Task: find the thickness of a film with (11-20) faces at which the minimum direct gap of AlH3 (R-3c) reached 2.545 eV, within 0.040 eV. Calculations were run with PBE in SIESTA 5.4.2. The crystal structures had been relaxed with PBEsol before these calculations. The runs were limited to 4.4, 6.6, 8.8 and 11 Å. No other settings were possible.

The series began at 11 Å, with a result of 2.401 eV. The result of the first run, made at an end of the range of settings, was too low. That left only the settings on one side. 6.6 Å was tried next and gave 2.754 eV. With the target between the values found at 6.6 Å and 11 Å, the next setting chosen was 8.8 Å. It gave 2.553 eV. This result was close enough to the target of 2.545 eV, within the tolerance, and the search was finished.